We searched for the pressure that gave MnTe (NiAs type) a lattice parameter a of 3.942 Å, within 0.006 Å. The calculations used PBEsol in VASP 6.6.1. The available settings were 0, 0.5, 1 and 2 GPa. No others could be used.

First we tried 0 GPa. That gave 3.989 Å. We had a value that was too high. The physics was clear: pressure usually shortens the lattice parameters. So 0.5 GPa came next. Its result was 3.973 Å. The linear estimate from the last two runs was about 1.47 GPa. The nearest setting we could use was 1 GPa. There the value was 3.957 Å. The direction was right and the step too short. So we tried 2 GPa, further on. The value was 3.925 Å. 1 GPa and 2 GPa were neighbouring settings. The target of 3.942 Å lay between their results. Neither result was within the tolerance. The closer one was 1 GPa, at 3.957 Å. A straight line between the two results reached the target at about 1.47 GPa.

The table shows each run in turn, from the first to the last.

```json
[
  {"pressure (GPa)": 0, "a (Å)": 3.989},
  {"pressure (GPa)": 0.5, "a (Å)": 3.973},
  {"pressure (GPa)": 1, "a (Å)": 3.957},
  {"pressure (GPa)": 2, "a (Å)": 3.925}
]
```